Among 8 crystals that contain niobium, the one with a minimum direct gap of 2.714 eV, within 0.090 eV, was sought by calculating one candidate after another with PBE in GPAW. Each candidate's mean atomic mass, available before the search, appears in the table below.

| candidate | structure | mean atomic mass (u) |
|---|---|---|
| KNbS3 | R3m | 45.64 |
| Li2NbAsO6 | R3 | 27.77 |
| Cs4NbInBr12 | R-3m | 94.35 |
| Cs4NbAlBr12 | R-3m | 89.47 |
| NaLiNbPS6 | R3 | 34.62 |
| K3NbO8 | I-42m | 28.18 |
| Nb2Pb2O7 | Fd-3m | 64.75 |
| HfNb2GeO8 | Cm | 47.08 |

Earlier results for crystals that contain niobium show that those with a higher mean atomic mass mostly have a smaller minimum direct gap, and this guided the choice of candidates.

1. The first candidate is NaLiNbPS6, whose minimum direct gap comes out as 1.047 eV.
2. Being too low, the result leads to Li2NbAsO6, a candidate with a lower mean atomic mass of 27.77 u. Its calculation gives 2.710 eV.

This is the crystal that was sought, and the search ends here.